On the pressure needed for a given lattice parameter c in MgCO3 (R-3c)

Calculations with PBEsol in VASP 6.6.1 are used to find at which pressure the lattice parameter c of MgCO3 (R-3c) comes to 14.32 Å, within 0.03 Å. Runs could be performed at 0, 3, 6 and 9 GPa and at no other settings.

At 6 GPa, the first run yields 14.49 Å.

Here the value was too high, and pressure usually shortens the lattice parameters. The next setting chosen on that basis was 9 GPa, giving 14.33 Å. That result is within the tolerance, and no further runs were needed.